## Screening crystals with the Heusler structure that contain tin for a desired density

Which of 11 crystals with the Heusler structure that contain tin has a density of 9.832 g/cm³, within 0.300 g/cm³? The density is calculated with r2SCAN in GPAW, one candidate at a time.

The following table lists the mean atomic mass of each candidate, which is already known.

| candidate | mean atomic mass (u) |
|---|---|
| LiNi2Sn | 60.76 |
| Au2PdSn | 154.77 |
| Li2AgSn | 60.12 |
| CuPd2Sn | 98.77 |
| Cu2AuSn | 110.69 |
| Li2CdSn | 61.25 |
| MnPd2Sn | 96.62 |
| LiPd2Sn | 84.62 |
| MgNi2Sn | 65.10 |
| MnAu2Sn | 141.90 |
| Ni2CuSn | 74.91 |

The choice is guided by earlier results for crystals with the Heusler structure that contain tin: in these, a higher mean atomic mass mostly accompanies a higher density. First, Au2PdSn is calculated, giving 14.190 g/cm³. As the value is above the target, MnPd2Sn is tried next, having a lower mean atomic mass (96.62 u). It yields 9.783 g/cm³. With the target at 9.832 g/cm³, this result is close enough, and the search concludes with this crystal.